Searching crystals that contain tin for a target band gap

The aim is to find, among 12 crystals that contain tin, a crystal whose band gap is 0.746 eV within 0.060 eV. We use PBE+D3 in GPAW 26.7.0 and calculate one candidate at a time. The crystal structures were relaxed beforehand with r2SCAN+D3(BJ). Each candidate's mean atomic mass is available in advance, as listed below.

| candidate | mean atomic mass (u) |
|---|---|
| Ge2SnPb3P6 (P31m) | 89 |
| CdSnO2 (P4mm) | 66 |
| ZnSn2O3 (Cmm2) | 58 |
| ZnCuSn2O4 (P4mm) | 54 |
| MgSn5O6 (Cm) | 59 |
| GeSn2Pb3P6 (P31m) | 93 |
| MgSnO2 (P4mm) | 44 |
| ZnSnO2 (P4mm) | 54 |
| SnCl4 (P2/c) | 52 |
| Hg2GeSnO5 (P3m1) | 75 |
| SnPbP2 (P3m1) | 97 |
| SnS2 (P6_3mc) | 61 |

In earlier results for crystals that contain tin, a higher mean atomic mass usually came with a smaller band gap. The search makes use of this. The first candidate is MgSnO2, and its band gap comes out as 1.547 eV. Too high, so we pick a higher mean atomic mass. For CdSnO2, with 66 u, we get 0.410 eV. From the last two results, a linear estimate suggests a mean atomic mass of about 59 u. We take MgSn5O6, the nearest remaining crystal at 59 u, and get 0.711 eV. The search ends here, since this crystal is the one sought.